**Crystals of space group P31m with a given volume per atom**

This entry searches 9 crystals of space group P31m for a volume per atom of 9.85 Å³ within 0.80 Å³. Each candidate is calculated in turn with PBEsol in VASP 6.6.1. Each candidate with its known mean atomic mass:

| candidate | mean atomic mass (u) |
|---|---|
| Zn6Te5Se | 92.44 |
| SiGe2Sn | 73.01 |
| Al3B3SbP2N3 | 28.26 |
| CdHg5Te6 | 156.75 |
| CdHg5S6 | 108.98 |
| Sc2AlGa3P5N | 41.24 |
| CdHg5Se6 | 132.43 |
| LiAl3Ag2Te6 | 89.10 |
| Al2GaB3N6 | 20.01 |

The candidates are crystals of space group P31m. Earlier results for crystals of space group P31m indicate that a higher mean atomic mass mostly comes with a larger volume per atom, and this guides which candidate is tried. First candidate: CdHg5Te6, giving 34.58 Å³. The result exceeds the target. Next is Al3B3SbP2N3, whose mean atomic mass is lower at 28.26 u, and it gives 12.29 Å³. Too high: the search moves to a lower mean atomic mass, choosing Al2GaB3N6 (20.01 u). The result is 8.32 Å³. Search result: none. The expected mean atomic mass lies between 20.01 u and 28.26 u, according to the search rule and the values computed so far. None of the untried candidates has a mean atomic mass in this range. The closest value, 8.32 Å³, belongs to Al2GaB3N6.